The question was at which strain along [110] under uniaxial stress the density of BP (zinc blende) reaches 3.06 g/cm³, within 0.01 g/cm³. We answered it with LDA calculations in SIESTA 5.4.2. Calculations could be set up at -2, -1, 0, +1 and +2 % and at no other settings.

The first run, at 0 %, gave 3.01 g/cm³.
Because stretching a crystal usually lowers its density and the last result was too low, the next setting followed directly: -2 %. Its run gave 3.06 g/cm³.
It lay within the tolerance, and the search stopped there.